### Screening crystals of space group Amm2 for a chosen band gap

Of 15 crystals of space group Amm2, one was sought with a band gap of 0.940 eV, within 0.100 eV. The band gap was calculated candidate by candidate, using WC in Quantum ESPRESSO. Before these runs, the structures had been relaxed using PBE. Candidates, with their mean atomic mass already known:

| candidate | mean atomic mass (u) |
|---|---|
| NaZr2BiO6 | 51 |
| KLaZr2O6 | 46 |
| Ga4As3P | 67 |
| Al4SbP3 | 40 |
| BaSn2PbO6 | 68 |
| Ti2Co3Mo3 | 70 |
| PtWGe | 151 |
| SrSn2PbO6 | 63 |
| Hf3MoN2 | 110 |
| TaNb4W8Mo | 151 |
| Al4AsP3 | 34 |
| In4AsP3 | 78 |
| Ba2ZrTiO6 | 51 |
| BaSrZr2O6 | 50 |
| HfTiSi4 | 56 |

Among crystals of space group Amm2, a higher mean atomic mass had mostly gone with a smaller band gap in earlier results. The search was steered by this.

A first calculation on PtWGe gave a band gap of 0.000 eV. Result too low. Moved to a lower mean atomic mass with Hf3MoN2 (110 u): 0.000 eV. The last result was below the target. Next was In4AsP3, chosen for its lower mean atomic mass of 78 u, and it gave 0.000 eV. To bring the value up toward the target, a lower mean atomic mass was tried: NaZr2BiO6, at 51 u, which gave 3.189 eV. Fitting a straight line to the last two results pointed to a mean atomic mass of about 70 u. Next was Ti2Co3Mo3, with 70 u, the nearest available. Result: 0.000 eV. Linear estimate from the last two results: target at a mean atomic mass of about 64 u. Closest remaining candidate was SrSn2PbO6 (63 u). Result: 0.887 eV. Its result lay within the tolerance, so this was the crystal looked for. The search ended after six runs.